In this exercise we look for the pressure at which SiO2 (P3_121) has a density of 2.887 g/cm³, within 0.040 g/cm³. The calculations are done with PBEsol in VASP. We are restricted to the settings 0, 5, 10 and 20 GPa, and no other runs can be performed.

We begin at 0 GPa and obtain 2.578 g/cm³. So far the value is too low. Since pressure raises the density, the next setting should lie on the side that corrects this, and we therefore try 10 GPa, which gives 3.122 g/cm³. A straight line through the last two runs reaches the target at about 5.7 GPa. The nearest available setting is 5 GPa, and it gives 2.897 g/cm³. The result lies within the tolerance, and the search for 2.887 g/cm³ is complete after three runs.